# Dependence of the density of AgOsS3 (R3c) on biaxial strain in the (0001) plane

This search determines the biaxial strain in the (0001) plane that brings the density of AgOsS3 (R3c) to 7.206 g/cm³ (tolerance 0.004 g/cm³). Each run is a PBE calculation in GPAW 26.7.0. Runs are available only at -2, -1, 0, +1 and +2 %.

We begin at +2 % and obtain 7.187 g/cm³. The last result is too low. Given that stretching a crystal usually lowers its density, the search continues with +1 %. The result there is 7.203 g/cm³. The result matches the target of 7.206 g/cm³ within the tolerance, so the search stops after two runs.